Finding the biaxial strain in the (0001) plane that gives In2O3 (R-3c) a chosen maximum zone-centre phonon frequency without LO shift

The goal is the biaxial strain in the (0001) plane at which In2O3 (R-3c) has a maximum zone-centre phonon frequency without LO shift of 590.66 cm⁻¹, to within 2.00 cm⁻¹. Each run uses PBE in VASP. The choice of setting is limited to -2, -1, 0, +1 and +2 %.

We start at 0 % and get 566.21 cm⁻¹. This is too low. With a single run the direction is unknown, so we test +2 % and get 542.19 cm⁻¹. A linear estimate from the last two points gives about -2.0 %. We run the closest available setting, -2 %, and get 589.99 cm⁻¹. The target is 590.66 cm⁻¹, and this result lies within the tolerance. We stop here.